Using PBEsol in Quantum ESPRESSO, we searched for the pressure giving a minimum direct gap of 7.667 eV for BeSO4 (I-4), to within 0.040 eV. The geometries used here came from an earlier relaxation with PBE. The search was limited to the settings for which runs were possible, namely 0, 2, 4, 6 and 8 GPa.

The first run, at 4 GPa, gave 7.471 eV. The value was below the target, and the direction was not yet known, so we tried 2 GPa next. This gave 7.262 eV. A straight line through the last two runs reached the target at about 5.9 GPa. The nearest available setting was 6 GPa, which gave 7.649 eV. This was within the tolerance, and the search ended after three runs.